Which of 10 films with (001) faces has an electron affinity of 2.86 eV, to within 0.10 eV? Candidates are calculated one after another with PBE in VASP 6.6.1.

The following table lists the band gap of the candidates, taken from previous calculations.

| candidate | crystal structure | film | band gap (eV) |
|---|---|---|---|
| LuN(001) | rock salt | 14.3 Å | 0.219 |
| GeO2(001) | rutile | 7.3 Å | 0.465 |
| PbSe(001) | rock salt | 12.4 Å | 1.041 |
| MgTi2O5(001) | Cmcm | 15.2 Å | 2.163 |
| Rb2KI3(001) | – | 11 Å, Rb at the surface | 3.909 |
| SiGe(001) | Pmma | 11.2 Å, H-capped | 1.161 |
| LiCl(001) | rock salt | 7.7 Å | 5.758 |
| Al4GeO8(001) | C2/m | 7.6 Å | 1.686 |
| Zr3Ti3Se4O8(001) | – | 8 Å, Se at the surface | 1.010 |
| MgSiO3(001) | Pnma | 4.8 Å | 3.283 |

Among films with (001) faces, earlier results indicate that a larger band gap mostly goes with a smaller electron affinity. The choice of candidates follows this trend.

The initial calculation, for Al4GeO8(001), returns 4.90 eV. That is too high, so the next candidate has a larger band gap: Rb2KI3(001), at 3.909 eV. It gives 1.57 eV. From the last two results, a linear estimate suggests a band gap of about 3.048 eV. The nearest candidate still available is MgSiO3(001), with a band gap of 3.283 eV. It returns 2.73 eV. This lies below the target. With its smaller band gap of 2.163 eV, MgTi2O5(001) is calculated next and gives 3.94 eV. The search ends here without a match. Judging by the results obtained so far and by the rule that guided the search, the crystal sought should have a band gap between 2.163 eV and 3.283 eV, yet none of the candidates not yet computed falls within that interval. The closest value found was that of MgSiO3(001), at 2.73 eV.